The goal is a crystal with an effective electron mass of 0.34 mₑ, within 0.02 mₑ. The candidates are 10 crystals that contain carbon. We compute them one after another with PBEsol in GPAW.

Known values of the band gap, from earlier calculations, are listed for each candidate in the table.

| candidate | structure | band gap (eV) |
|---|---|---|
| Zn3SiGe2C3S3 | P31c | 1.4 |
| ZnCdC2O6 | R-3 | 3.3 |
| Ge5PbC6 | P3m1 | 0.9 |
| Na6Mn2AsPC2O14 | Pm | 1.4 |
| LiGaC | half-Heusler | 0.9 |
| ZrSiC2 | Cm | 0.4 |
| Al4SeCN2 | I-42m | 0.4 |
| Cs4AuRhC4 | P-3m1 | 0.9 |
| Ge3CO8 | Cmmm | 0.7 |
| SnC3O8 | C2 | 3.0 |

The choice of candidates follows a trend in earlier results for crystals that contain carbon. There, a larger band gap mostly comes with a larger effective electron mass.

The search begins with ZnCdC2O6. Its effective electron mass is 0.72 mₑ. The result is too high. We therefore pick a crystal with a smaller band gap: Zn3SiGe2C3S3, at 1.4 eV. It gives 0.34 mₑ. The search is complete after two runs, as this crystal meets the target within the tolerance.